Our aim was to locate the pressure at which MoS2 (P6_3/mmc) has a lattice parameter a of 3.09 Å, allowing a deviation of 0.01 Å, and we did this through a series of PBE+D3(BJ) calculations in VASP. Our runs are restricted to 0, 2, 4 and 8 GPa, which means any answer must come from among these points.

Our starting point was 0 GPa, where the calculation gave 3.15 Å. Since pressure usually shortens the lattice parameters, and the value found so far was too high, the search shifted to 4 GPa, where the result was 3.11 Å.

That step was in the right direction but fell short, and going on to 8 GPa gave 3.09 Å. That is close enough to the target of 3.09 Å, and no further runs were needed.